Calculations with PBEsol in VASP 6.6.1 are used to find the biaxial strain in the (0001) plane at which GaN (wurtzite) has an electronic permittivity of 6.136. A deviation of up to 0.010 is accepted. A run can be set up at 0, +1, +2 and +3 %, but not at any other setting.

The search starts at 0 %. The result is 5.839. The first run used a setting at one end of the range, and its result was too low. Only settings on one side of it remain. The next run uses +2 % and gives 6.020. Drawing a straight line through the last two results puts the target near +3.3 %. The next run is at +3 %, the nearest setting available, and gives 6.136. That lies within the tolerance around the target of 6.136. The search stops here.